The question addressed is at which biaxial strain in the (001) plane the mean nearest-neighbour distance of TiMo2SnS8 (C2/m) reaches 2.435 Å, within 0.001 Å. This is answered by PBE calculations in VASP. Runs are possible at -0.8, 0, +0.8 and +1.6 % and at no other settings.

A first run was made at +1.6 %, giving 2.444 Å. It is known that stretching a crystal usually moves its atoms apart. As the current value is too high, 0 % is chosen for the next run, and a value of 2.438 Å is obtained. Drawing a straight line through the last two results gives about -0.80 % for the target. At -0.8 %, the nearest setting available, 2.435 Å was found. The tolerance is met, so the search is ended here.